Using PBEsol in the unnamed code, we search for the shear strain between [001] and [010] at which the effective hole mass of SrSnO3 (Pnma) equals 1.901 mₑ within 0.004 mₑ. In this exercise, calculations are limited to 0, +1.8, +3.6 and +5.4 %.

Starting at 0 %, we obtain 1.973 mₑ.

With +3.6 %, the next run gives 1.890 mₑ. This is the only direction left, because the first run used the last setting at one end of the range and its value was too high.

We know the target lies between the results at 0 % and +3.6 %. So we calculate at +1.8 %, between these two, and obtain 1.901 mₑ.

That is close enough to the target of 1.901 mₑ, and we stop after three runs.